Which of 12 crystals of space group P2 has a formation energy of -2.1318 eV/atom, within 0.1000 eV/atom? The formation energy is calculated for one candidate at a time, with r2SCAN in VASP. Each candidate has a known mean nearest-neighbour distance. These values come from earlier calculations and are listed below.

| candidate | mean nearest-neighbour distance (Å) |
|---|---|
| TiNbMoSi6 | 2.53 |
| TiTaMoSi6 | 2.53 |
| Ca2AgAu3Si2S8 | 2.28 |
| HfGe2SnO8 | 1.92 |
| ZrTiMoSi6 | 2.55 |
| Hf3SnS8 | 2.51 |
| LaScTa2O8 | 1.98 |
| TiNbVSi6 | 2.52 |
| TiVMoSi6 | 2.50 |
| LaLuTa2O8 | 1.99 |
| Hf2TiGeO8 | 1.93 |
| GeSn3Pb4 | 2.81 |

For crystals of space group P2, earlier results help. When the mean nearest-neighbour distance is larger, the formation energy is mostly higher as well. The choice follows this trend. We start with TiVMoSi6. The result is -0.4704 eV/atom. Above target, so the search turns to a smaller mean nearest-neighbour distance. LaLuTa2O8 has 1.99 Å and gives -3.5689 eV/atom. Linear estimate: mean nearest-neighbour distance near 2.23 Å. Of the remaining crystals, Ca2AgAu3Si2S8 is closest (2.28 Å). The calculation gives -0.9060 eV/atom. Summary of the search: three runs in total, and no crystal found. Judging by the results and the guiding rule, the wanted mean nearest-neighbour distance lies between 1.99 Å and 2.28 Å. No untried candidate has a value in this interval. Nearest was Ca2AgAu3Si2S8, with -0.9060 eV/atom.